### NaCNO (R3m): adjusting pressure to reach a chosen mean nearest-neighbour distance

Goal: find the pressure at which the mean nearest-neighbour distance of NaCNO (R3m) reaches 1.487 Å, within 0.002 Å. We run PBEsol calculations in VASP 6.6.1. The only settings we can calculate are 0, 2, 4 and 8 GPa.

The run at 0 GPa gives 1.511 Å. We know that pressure usually brings the atoms closer together. With the value too high, the next setting is 2 GPa, and it returns 1.498 Å. A straight line through the last two runs reaches the target at about 3.7 GPa. The nearest available setting is 4 GPa, and it gives 1.488 Å. That lies close enough to 1.487 Å, and the search ends after three runs.